# Matching a chosen bulk modulus within crystals of four elements

Runs with PBE in the unnamed code are made on 11 crystals of four elements, one candidate at a time, to find one with a bulk modulus of 150.0 GPa to within 4.0 GPa. Values of formation energy already calculated for the candidates:

```
candidate   structure  formation energy (eV/atom)
Zn2SiSnO6          Cm                       -1.69
AlGaSbAs           Pm                       -0.26
La2TlCdAg4     P4/mmm                       -0.27
MgZn2HgTe4      P-4m2                       -0.48
In2CuAg4Pd       Pmm2                       -0.09
GaIn5As3P3       P31m                       -0.24
ScAlGa6O12         P1                       -2.13
HfTiNi2Sn2     Pmn2_1                       -0.57
Li4Zn4As3P      P-43m                       -0.53
ZnCdGeO4         Pmma                       -1.34
La2Si3N4O3    P-42_1m                       -2.06
```

As a guide: in earlier results for crystals of four elements, a higher formation energy usually came with a lower bulk modulus. A first run on HfTiNi2Sn2 returns a bulk modulus of 125.0 GPa. Below target, hence a candidate with a lower formation energy: ZnCdGeO4, with -1.34 eV/atom, giving 140.9 GPa. On a straight line through the last two results, the target would lie at a formation energy of roughly -1.78 eV/atom. Among the remaining candidates Zn2SiSnO6 comes closest, with -1.69 eV/atom. It gives 79.0 GPa. The result for Zn2SiSnO6 moved away from the target, against the rule of thumb, so formation energy is not all that counts. The search goes on. Since that is too low, ScAlGa6O12 is run next for its lower formation energy (-2.13 eV/atom). It gives 149.4 GPa. That matches the target of 150.0 GPa. Search closed after four runs.